Calculations with WC in FLEUR are used to find at which biaxial strain in the (0001) plane the minimum direct gap of AlN (wurtzite) equals 3.698 eV, within 0.040 eV. The crystal structures had been relaxed with PBEsol before these calculations. Calculations are available only at -2, -1, 0, +1 and +2 %.

At 0 %, the first calculation gives 4.118 eV. Too high so far. A second run at +1 % is needed to see which way to go, and it gives 3.912 eV.

On a straight line through the last two runs, the target falls at roughly +2.0 %. The next run is therefore at +2 %, which gives 3.709 eV. The result is within the tolerance, and with that the search is complete after three runs.